For Ge3Sn (R3m), the thickness of a hydrogen-capped film with (11-20) faces is sought at which the ionisation energy comes to 4.510 eV, within 0.010 eV. Each run is a calculation with r2SCAN in the unnamed code. The structures used here are those obtained from a previous relaxation with PBE. The set of settings at which calculations were possible is limited to 6.4, 8.5, 10.6 and 12.7 Å.

The first calculation, at 6.4 Å, gives 4.810 eV. A value that is too high at an extreme setting leaves only one direction open. Accordingly, 8.5 Å was examined next, and it gave 4.650 eV.

Although the previous step brought the value closer to the target, it did not go far enough. The next run is made further on, at 12.7 Å, and yields 4.513 eV. This lies within the tolerance around the target of 4.510 eV, and the search ends after three runs.